Using r2SCAN in the unnamed plane-wave code, we search for the share of C replaced by Sn that brings the mean nearest-neighbour distance of C (diamond) to 2.224 Å, accepting any result within 0.070 Å. Only the settings 0, 12.5, 50, 87.5 and 100 % are available for runs.

A first run at 0 % yields 1.542 Å. The first run already used the setting at the end of the range, and its value came out too low. Only settings on one side remain, so the next run used 12.5 %, which gave 1.714 Å. Taking a straight line through the last two runs, we expect the target near 50 %. The run at 50 %, the nearest setting available, gives 2.186 Å. That result falls inside the tolerance, and the search ends after three runs.